Which of 14 films that contain oxygen has an ionisation energy of 7.74 eV, within 0.10 eV? Candidates were calculated one at a time using WC in SIESTA 5.4.2.

Values of mean nearest-neighbour distance for all candidates, taken from previous calculations, were as follows.

| candidate | crystal structure | film | mean nearest-neighbour distance (Å) |
|---|---|---|---|
| HfTiSeO3(001) | – | 7 Å, Se at the surface | 2.04 |
| MgO(001) | – | 10 Å, Mg at the surface | 2.11 |
| LaNbO4(001) | I4_1/a | 8.6 Å | 1.96 |
| Mg3ZnSn2O6(100) | – | 13 Å, Sn at the surface | 2.10 |
| HfTiO4(100) | I-4m2 | 3.9 Å | 1.89 |
| Y3AlO6(0001) | – | 10 Å, Al at the surface | 2.05 |
| NbBO4(110) | I4_1/amd | 6.5 Å | 1.58 |
| La4Y2O9(001) | C2/m | 8.8 Å | 2.29 |
| GeO2(0001) | P3_121 | 5.6 Å | 1.72 |
| TiO2(100) | rutile | 7.0 Å | 1.87 |
| Mg3Ge2O5(001) | – | 10 Å, Ge at the surface | 2.08 |
| Ag2O(111) | Pn-3m | 10.9 Å | 2.06 |
| LiAlO2(001) | P4_12_12 | 6.3 Å | 1.76 |
| La3B3S2O7(010) | – | 8 Å, S at the surface | 1.64 |

The choice was guided by earlier results for films that contain oxygen, among which a larger mean nearest-neighbour distance mostly went with a lower ionisation energy.

A first calculation for La3B3S2O7(010) returned 5.06 eV. To bring the value up, a smaller mean nearest-neighbour distance was needed. NbBO4(110), at 1.58 Å, was calculated and returned 7.72 eV. The result met the target of 7.74 eV within the tolerance, so this was the crystal being sought.